Screening of crystals of space group Imm2 that contain phosphorus for a wanted Debye temperature

Calculations with MACE-MPA-0 in MACE are made for one candidate at a time, to find which of 8 crystals of space group Imm2 that contain phosphorus has a Debye temperature of 501.6 K within 10.0 K.

Earlier calculations give the following values of the volume per atom for the candidates.

| candidate | volume per atom (Å³) |
|---|---|
| Ga3SbP2 | 23.47 |
| In3As2P | 28.53 |
| In4BAsP4 | 23.80 |
| TaNbP2 | 15.48 |
| Al3P2N | 16.74 |
| Al5As4P | 22.80 |
| In5As4P | 29.02 |
| B3P2N | 10.08 |

Earlier results for crystals of space group Imm2 that contain phosphorus indicate that a larger volume per atom mostly comes with a lower Debye temperature, and the candidates are chosen with this in mind. For Ga3SbP2, taken first, the Debye temperature is found to be 329.5 K. Too low a value is obtained, so the search moves to a smaller volume per atom. For TaNbP2, with 15.48 Å³, the result is 489.0 K. As the value is too low, B3P2N is calculated next, its volume per atom being smaller at 10.08 Å³. The result is 887.4 K. From the results so far and the rule that guided the search, the wanted crystal is expected to have a volume per atom between 10.08 Å³ and 15.48 Å³. No untried candidate falls in this range, so the search is ended here. The closest result was obtained for TaNbP2, with 489.0 K.